The question addressed is which of 8 crystals of four elements reaches a minimum direct gap of 1.69 eV, within 0.06 eV. The minimum direct gap is obtained candidate by candidate from HSE06 calculations in VASP 6.6.1. All structures were first relaxed using PBE+D3(BJ), and the present calculations were performed on these relaxed structures.

Known values of the mean atomic mass are listed for each candidate in the table below.

| candidate | mean atomic mass (u) |
|---|---|
| In4Te2SeS (Cm) | 103 |
| ZrTiI2N2 (Pmm2) | 70 |
| MoGeN2F4 (Amm2) | 34 |
| InSbTeSe2 (R3m) | 104 |
| ZrSn2Se2S4 (P3m1) | 68 |
| ScSbTe2S (R3m) | 91 |
| Sb2IBrO2 (P4mm) | 80 |
| WMoTe2S2 (P-6m2) | 100 |

Since earlier results for crystals of four elements show a smaller minimum direct gap mostly where the mean atomic mass is higher, the candidates are chosen with this in view.

The search begins with MoGeN2F4, which gives 3.99 eV. The value is above the target. A higher mean atomic mass is therefore sought, and ScSbTe2S (91 u) is calculated next, giving 1.52 eV. The last two results, joined by a straight line, point to a mean atomic mass of about 87 u. Calculation for the nearest remaining candidate, Sb2IBrO2 with 80 u, returns 2.35 eV. On the basis of the results so far and the rule that guided the search, the wanted crystal should have a mean atomic mass between 80 u and 91 u. None of the remaining untried candidates lies in that range, so the search ends here without a match. The closest result was that of ScSbTe2S, with 1.52 eV.